# Finding the share of P replaced by As at which SiP (single layer) reaches a target mean nearest-neighbour distance

The aim is to find the share of P replaced by As at which the mean nearest-neighbour distance of SiP (single layer) equals 2.317 Å to within 0.004 Å. I use PBE calculations carried out with GPAW 26.7.0. Only the settings 0, 33.3, 50, 83.3 and 100 % could be computed, so the answer has to be chosen from among them.

The initial run at 83.3 % gives a value of 2.358 Å.

The value so far exceeds the target. To find the right direction, I make a second run at 50 % and find 2.317 Å. This matches the target of 2.317 Å within the tolerance, so I stopped the search after two runs.